## Searching crystals that contain iridium for a wanted formation energy

Here we have 10 crystals that contain iridium, and we look for one with a formation energy of -0.518 eV/atom, within 0.020 eV/atom. The formation energy is calculated for one candidate at a time with PBE in SIESTA. The mean atomic mass is already known for every candidate. Here it is:

```
candidate              mean atomic mass (u)
Mn2CuIr (Pmmm)                           91
IrMoSi (half-Heusler)                   105
TiIrSi2 (Pmc2_1)                         74
Cu2AgIr (I-4m2)                         107
MgIr2O4 (spinel)                         68
TiCoNiIr (Pmmm)                          89
Ir4SiGe3 (I4mm)                         127
Mn3PtIrMo3 (Pm)                         105
ZrTa2Co8Ir (Cm)                          93
AlCu2Ir (P4/mmm)                         87
```

To choose well, we use what earlier results show for crystals that contain iridium, namely that a higher mean atomic mass mostly comes with a higher formation energy.

First we calculate Ir4SiGe3 and get a formation energy of -0.084 eV/atom.

That is too high, so next we try a crystal with a lower mean atomic mass: IrMoSi, whose mean atomic mass is 105 u. It gives -0.263 eV/atom.

The linear estimate from the last two results is a mean atomic mass of about 74 u. Among those left, TiIrSi2 is nearest at 74 u, and its result is -0.527 eV/atom.

We have found our crystal, so the search is finished.